# Search among crystals with the antifluorite structure for a set band gap

This entry records a search among 12 crystals with the antifluorite structure for one with a band gap of 0.7 eV, within 0.1 eV. Candidates are calculated one after another with LDA, using CP2K.

The candidates and their volume per atom, taken from earlier calculations, are shown below.

| candidate | volume per atom (Å³) |
|---|---|
| Ca2Ge | 29.56 |
| Mg2Cd | 24.32 |
| Rb2Te | 47.82 |
| Ca2Sn | 33.80 |
| Sn2C | 19.92 |
| Na2S | 21.82 |
| K2Se | 34.81 |
| Al2Ni | 14.29 |
| In2Cu | 19.92 |
| K2Te | 42.05 |
| Ca2Si | 29.23 |
| Mg2Sb | 27.67 |

Earlier results for crystals with the antifluorite structure show that those with a larger volume per atom mostly have a larger band gap, which guides the choice of candidate.

Starting with Mg2Cd, the result is 0.0 eV. Too low, so Ca2Ge is chosen next for its larger volume per atom of 29.56 Å³. Its result is 0.5 eV. Drawing a straight line through the two latest results gives a volume per atom of about 31.66 Å³. Ca2Sn, with 33.80 Å³, is the nearest of those remaining and gives 0.6 eV. That matches the target of 0.7 eV, and the search stops after three runs.